## Finding a crystal with a given transverse speed of sound among crystals of space group Pmn2_1

Which of 13 crystals of space group Pmn2_1 has a transverse speed of sound of 1.81 km/s, within 0.07 km/s? To answer this, the transverse speed of sound of one candidate after another is calculated with PET-MAD-S 1.6 in UPET. For all candidates, the mean atomic mass is known in advance, as shown below.

| candidate | mean atomic mass (u) |
|---|---|
| PtIrSi2 | 110.9 |
| CdPbSe2 | 119.4 |
| HgCdTe2 | 142.1 |
| ZnAg2SnS4 | 66.0 |
| In3AsP2 | 80.2 |
| Ag2PdSn | 110.2 |
| K3AuSi3Ge | 58.9 |
| CuInS2 | 60.6 |
| CdHgS2 | 94.3 |
| GaAlAs2 | 61.6 |
| Ag2SiSn | 90.6 |
| NbMoO4 | 42.1 |
| IrAsS | 99.7 |

Earlier results for crystals of space group Pmn2_1 show that those with a higher mean atomic mass mostly have a lower transverse speed of sound. This trend guides the choice of the next candidate.

Starting with Ag2SiSn, we obtain 1.29 km/s.

As the result falls short of the target, we turn to a crystal with a lower mean atomic mass, namely ZnAg2SnS4 (66.0 u), which yields 1.77 km/s.

The value of 1.77 km/s for ZnAg2SnS4 satisfies the target of 1.81 km/s, and the search is complete after two runs.